For YScN2 (P4/mmm), runs with HSE06 in VASP search for the thickness of a film with (110) faces that brings the ionisation energy to 3.77 eV, within 0.02 eV. Before the calculations, each structure was relaxed with PBE. Sampling is restricted to 4.7, 7.1, 9.5 and 11.8 Å, with nothing in between.

Starting at 4.7 Å yields 3.42 eV.

Starting from an extreme setting gave a value that was too low. That leaves settings on one side only, and 9.5 Å comes next, with a result of 3.72 eV.

Still short of the target, so the search continues to 11.8 Å: 3.77 eV.

This falls within the tolerance, so the search for 3.77 eV ends with three runs.

Run log, in chronological order:

```
thickness (Å)  ionisation energy (eV)
4.7                              3.42
9.5                              3.72
11.8                             3.77
```